Biaxial strain in the (100) plane needed for NbAs (I4_1md) to reach a target volume per atom

Calculations with r2SCAN in the unnamed code were run to find the biaxial strain in the (100) plane that brought the volume per atom of NbAs (I4_1md) to 17.346 Å³ within 0.050 Å³. Only the settings -2.4, -1.2, 0, +1.2 and +2.4 % were available for runs.

At +1.2 %, the initial run yielded 17.823 Å³. Because stretching a crystal usually gives it more volume, and because the value so far was too high, the search continued with -1.2 %. This run gave 17.361 Å³. That value lay within the tolerance, and the search was closed.